The search covers 15 crystals of space group Pm. Target: a Debye temperature of 393.68 K, within 10.00 K. Each candidate is calculated in turn, with MACE-MPA-0 in MACE.

Earlier calculations supply the volume per atom for each candidate. The table below gives them.

| candidate | volume per atom (Å³) |
|---|---|
| Mg6TeSe3S2 | 27.02 |
| Al2AgAu | 17.44 |
| Ni2PdPtSi3Ge | 13.89 |
| Co2Ni2Si3Ge | 12.23 |
| NiPd3Pt2Si2Ge | 14.33 |
| NiAg2Sn | 17.33 |
| Ni2Pd4Ge2Sn | 15.11 |
| NiPd2PtSi4 | 14.24 |
| Si3Ge2PbN8 | 12.25 |
| NiPd3Pt4Si8 | 14.69 |
| NiPt3Si4 | 14.49 |
| Al6As4PN | 20.41 |
| Pd4SiGe3 | 15.99 |
| Fe6Ni2AsP3 | 11.26 |
| CdGeH2O4 | 9.44 |

For crystals of space group Pm, volume per atom and Debye temperature tend to move in opposite directions. Earlier results show a larger volume per atom mostly paired with a lower Debye temperature. This steers the choice. The opening candidate, CdGeH2O4, yields 498.50 K. The result is too high. Next is Ni2PdPtSi3Ge, with a larger volume per atom (13.89 Å³). It gives 386.87 K. This is the crystal sought. The search ends after two runs.